# The gap between filled and empty levels of selenium-doped crystals: picking a crystal that meets a target

Let us find, among 11 selenium-doped crystals, one whose gap between filled and empty levels is 0.80 eV within 0.03 eV. We calculate the candidates one by one with PBE+D3(BJ) in the unnamed plane-wave code.

Here is the change in volume per atom of each candidate, taken from earlier calculations.

```
candidate,crystal structure,defect,change in volume (%)
ZrPCl,P3m1,"Se-doped, +2.4% biaxial strain in the (0001) plane, cell of 27 atoms",-1.35
HfTiCl8,P2,"Se-doped, cell of 30 atoms",0.14
ScCl3,R-3,"Se-doped, +1.5% biaxial strain in the (0001) plane, cell of 32 atoms",0.14
W3MoS8,Pmm2,"Se-doped, cell of 24 atoms",0.93
WS2,R3m,"Se-doped, cell of 36 atoms",0.65
VBrCl,Cm,"Se-doped, cell of 36 atoms",-0.62
CaMgCl4,C2/m,"Se-doped, cell of 36 atoms",0.59
Mo4Te3S5,P3m1,"Se-doped, cell of 48 atoms",0.43
BiI,C2/m,"Se-doped, cell of 24 atoms",-2.39
BiSb3Te4S2,R3m,"Se-doped, cell of 30 atoms",0.68
Bi4Te3,R-3m,"Se-doped, cell of 28 atoms",-0.89
```

To choose the next candidate, we use a trend from earlier results for selenium-doped crystals: where the change in volume per atom is larger, the gap between filled and empty levels is mostly larger too. As a first try we take Se-doped BiSb3Te4S2. The calculated gap between filled and empty levels is 0.40 eV. Since the result is too low, Se-doped W3MoS8 comes next. Its change in volume per atom of 0.93 % is larger. The calculation gives 0.80 eV. That matches the target of 0.80 eV, so the search ends with this crystal.